### Finding a crystal with a given formation energy among crystals that contain hafnium

We are looking for a formation energy of -2.63 eV/atom, within 0.09 eV/atom, among 10 crystals that contain hafnium. The formation energy is calculated for one crystal at a time, with PBE in VASP. We already know the mean atomic mass of every candidate, as listed below.

```
candidate        mean atomic mass (u)
HfCoP (Pnma)                     89.5
HfTaSi2 (Pmmn)                  103.9
HfSi (Pnma)                     103.3
Hf2TiSnO8 (P2)                   54.3
ZrHf3S8 (Pmm2)                   73.6
HfMoS5 (Pm)                      62.1
HfSn3O8 (P-42m)                  55.2
HfNbSiC (R3m)                    77.9
Hf3TiO8 (Cmmm)                   59.3
LiHf2FeO6 (R3)                   51.6
```

This trend holds for crystals that contain hafnium in earlier results: a higher mean atomic mass mostly comes with a higher formation energy. It helps us decide which candidate to try.

First up is HfTaSi2, with a result of -0.35 eV/atom. Since the result exceeds the target, the next candidate has a lower mean atomic mass. This is HfMoS5 (62.1 u), which gives -0.57 eV/atom. Too high a result points to a lower mean atomic mass, and LiHf2FeO6, at 51.6 u, is calculated next, yielding -2.67 eV/atom. That matches the target of -2.63 eV/atom, so the search ends with this crystal.